I look for an effective hole mass of 1.64 mₑ, within 0.02 mₑ, among 8 crystals of space group P4/mmm. The calculations are done with r2SCAN in VASP, one crystal at a time.

Earlier calculations give me the band gap for each candidate, as follows.

```
candidate	band gap (eV)
Sr2Zr3SnO9	3.19
ScAlN2	1.14
La2YSc3O9	3.10
Cd2AgCCl	1.03
Hf3SnPb2O9	2.58
ZrTiSn2O6	1.94
BaTaNO2	0.71
Sr3Zr2PbO9	1.59
```

Within crystals of space group P4/mmm, earlier results point to a trend: the band gap and the effective hole mass mostly increase together. I choose the next candidate with this in mind. Starting with Hf3SnPb2O9, I get 0.50 mₑ. The value falls short, so I look for a larger band gap and pick Sr2Zr3SnO9, at 3.19 eV. Its result is 1.65 mₑ. The result lies within the tolerance of the target, which makes this the crystal I wanted.